The task is to set the pressure so that the volume per atom of CaZnTeSe (R3m) is 22.3 Å³, give or take 0.1 Å³. We use PBEsol calculations in VASP. Only the following settings are possible for the runs: 0, 1.5, 3 and 6 GPa.

We begin with a run at 0 GPa. It gives 24.4 Å³. The result was too high, so the setting had to change. From physics, pressure lowers the volume per atom. This points to 1.5 GPa, which gave 23.8 Å³. A linear estimate from the last two runs gives about 5.3 GPa. The closest setting we have is 6 GPa. The run there gives 22.3 Å³. This is within the tolerance, and the search is finished.

All the runs described above are listed here in order.

```
pressure (GPa)  volume per atom (Å³)
0                               24.4
1.5                             23.8
6                               22.3
```